The search covers 11 crystals that contain gallium for a bulk modulus of 63 GPa ± 4 GPa. Each candidate is calculated separately with MACE-MPA-0+D3(BJ) in MACE. For each candidate, the formation energy is available from earlier calculations. The values are as follows.

```
candidate	structure	formation energy (eV/atom)
Al4Ga2As3P3	Pm	-0.4481
LiGaSe2	I-42d	-0.9379
GaInP2	P3m1	-0.2554
Ga2InCuO4	P-6m2	-1.5509
Al2GaInCu4O8	P2/m	-1.7518
Zn3AlGa2Tl3O12	Cm	-1.6342
Al3GaS6	R3	-1.0279
Y2Sc9GaN12	C2/m	-1.8614
Ga2SbAs	Pmc2_1	-0.1992
Al2GaIn2P5	Pm	-0.3713
AlGaIn2Se6	P-6m2	-0.5175
```

Earlier results for crystals that contain gallium mostly pair a higher formation energy with a lower bulk modulus. The next candidate is chosen on that basis. The first candidate is Ga2InCuO4, with a bulk modulus of 144 GPa. Al4Ga2As3P3 follows, chosen for its higher formation energy of -0.4481 eV/atom. Result: 90 GPa. The value is too high. Ga2SbAs, whose formation energy is higher at -0.1992 eV/atom, gives 61 GPa. Search complete: Ga2SbAs, with 61 GPa, after three runs.